**Finding the biaxial strain in the (010) plane that gives Bi2SeO5 (Aem2) the wanted density**

We're searching for the biaxial strain in the (010) plane that gives Bi2SeO5 (Aem2) a density of 7.0 g/cm³, plus or minus 0.1 g/cm³, by running PET-OMat-S+D3(BJ) in UPET at several settings. Runs exist for 0, +1.5, +3 and +4.5 %. Those are the only settings we can pick from.

Starting at 0 %, the result is 7.5 g/cm³.

The value so far is too high. We know that stretching a crystal usually lowers its density, so the next setting should lie on the side that corrects this. That points to +3 %, which gives 7.2 g/cm³.

If we draw a straight line through the last two runs, it reaches the target at about +5.0 %. The nearest setting we can use is +4.5 %, and that gives 7.0 g/cm³.

Since this is within the tolerance of the target value, there is no need for another run.